Which of 12 crystals that contain indium has a band gap of 2.54 eV, within 0.10 eV? The band gap is calculated for one candidate at a time with RPBE in SIESTA. The geometries were taken from a preceding relaxation with PBEsol.

The mean atomic mass of each candidate is already known and is listed below.

| candidate | structure | mean atomic mass (u) |
|---|---|---|
| AlIn2AsP2 | P3m1 | 66 |
| AlIn3P2N2 | P3m1 | 58 |
| InAg2Sn | P3m1 | 112 |
| AlIn5AsP5 | P3m1 | 69 |
| In2AsP | Pm | 84 |
| Al2GaInO6 | Pm | 33 |
| AlGaIn4Sb6 | P3m1 | 107 |
| ScZn2InO5 | P6_3/mmc | 41 |
| AlIn | R-3m | 71 |
| Mg3AlInO6 | R3m | 28 |
| AlInCu2O4 | P-3m1 | 42 |
| GaInN2 | P3m1 | 53 |

Earlier results for crystals that contain indium show a tendency for the band gap to be smaller when the mean atomic mass is higher. This is used to guide the selection. The first candidate is Mg3AlInO6, with a band gap of 2.86 eV. With the result above the target, we continue with Al2GaInO6, whose mean atomic mass is higher at 33 u. It gives 2.57 eV. No further crystals need to be examined, since this one meets the target within the tolerance.